We look for the biaxial strain in the (0001) plane at which Al2SbAs (P3m1) has a volume per atom of 26.40 Å³. A deviation of up to 0.06 Å³ is accepted. Each run is a PET-OMat-S calculation with UPET 0.3.1. Runs are only possible at -3, -2, -1 and 0 %.

Starting point: 0 %. This gives 26.80 Å³.

So far the result is too high. From physics, stretching a crystal usually gives it more volume. The next setting is chosen on the side this points to. -2 % gives 26.00 Å³.

The last two runs suggest, by a straight line, a setting of about -1.0 %. The closest we can use is -1 %. It gives 26.39 Å³.

This value is close enough to the target of 26.40 Å³. The search took three runs.